## Volume per atom of SiGe3 (P3m1) as a function of biaxial strain in the (0001) plane

The question is this. At what biaxial strain in the (0001) plane does the volume per atom of SiGe3 (P3m1) reach 21.690 Å³, within 0.050 Å³? We answer it with Tersoff calculations in LAMMPS. Bear in mind that the runs are limited to -1.5, -0.75, 0, +0.75 and +1.5 %.

Run one, at +1.5 %, returns 22.465 Å³. The result so far is too high. Physics gives a guide here: stretching a crystal usually gives it more volume. Following it, we choose 0 % and obtain 21.934 Å³.

On a straight line through the last two results, the target lies at about -0.69 %. At -0.75 %, the nearest available setting, we get 21.676 Å³. This is close enough: 21.676 Å³ at -0.75 %. The search is over after three runs.